Which of 16 crystals of space group P-4m2 has a maximum zone-centre phonon frequency without LO shift of 352.1 cm⁻¹, to within 20.0 cm⁻¹, is determined by calculating one candidate after another with r2SCAN in VASP 6.6.1.

For all candidates, the mean atomic mass is available beforehand. The values are listed below.

<table>
<tr><th>candidate</th><th>mean atomic mass (u)</th></tr>
<tr><td>GaInAs2</td><td>83.6</td></tr>
<tr><td>MgHgS2</td><td>72.3</td></tr>
<tr><td>MgCd3O4</td><td>53.2</td></tr>
<tr><td>ScTaO4</td><td>48.3</td></tr>
<tr><td>KIn3Sb2Te2</td><td>110.3</td></tr>
<tr><td>Al4AsP3</td><td>34.5</td></tr>
<tr><td>ScGa5N6</td><td>39.8</td></tr>
<tr><td>LaTaO4</td><td>64.0</td></tr>
<tr><td>GaAlN2</td><td>31.2</td></tr>
<tr><td>SiGe7</td><td>67.1</td></tr>
<tr><td>In2PN</td><td>68.7</td></tr>
<tr><td>Cd2SeS</td><td>84.0</td></tr>
<tr><td>GaAlSb2</td><td>85.1</td></tr>
<tr><td>SiGe2Pb</td><td>95.1</td></tr>
<tr><td>KIn3P2Te2</td><td>87.6</td></tr>
<tr><td>Si11Sn</td><td>35.6</td></tr>
</table>

For crystals of space group P-4m2, a higher mean atomic mass has been found in earlier results to go mostly with a lower maximum zone-centre phonon frequency without LO shift, and the selection was guided accordingly.

The calculation for KIn3Sb2Te2, chosen as the first candidate, gives 183.3 cm⁻¹. With the result below the target, KIn3P2Te2 is selected next for its lower mean atomic mass of 87.6 u. This yields 306.8 cm⁻¹. Based on a straight line through the last two values, the target lies at a mean atomic mass of approximately 79.3 u. The closest candidate not yet calculated is GaInAs2, at 83.6 u, and its result is 249.2 cm⁻¹. The rule of thumb is not followed by GaInAs2, whose result moved away from the target. Factors other than the mean atomic mass therefore play a role, and the search is continued. A crystal with a lower mean atomic mass is required because the result lies below the target. In2PN, with a mean atomic mass of 68.7 u, is calculated next and gives 438.4 cm⁻¹. A straight line through the last two results places the target at a mean atomic mass of about 75.5 u. Of the remaining candidates, MgHgS2 (72.3 u) comes closest and gives 349.0 cm⁻¹. This is within the tolerance of the target, 352.1 cm⁻¹, and this crystal is therefore identified as the one sought. The search ended after five runs.